## Step by step: reaching a chosen density in Ti4CdP4S (I4/mmm) by changing the pressure

We want to find the pressure at which Ti4CdP4S (I4/mmm) has a density of 4.322 g/cm³, allowing 0.030 g/cm³ either way. Each run is a calculation with PBEsol in SIESTA. Runs are available at 0, 4, 8 and 16 GPa and at no other settings.

We start at 0 GPa and get 4.138 g/cm³. A value that is too low can be corrected with some basic physics: pressure raises the density. So we move to 8 GPa. This gives 4.472 g/cm³. A linear estimate from the last two runs points to about 4.4 GPa. The nearest setting available is 4 GPa, and there the result is 4.322 g/cm³. That result is close enough to 4.322 g/cm³, and we can stop.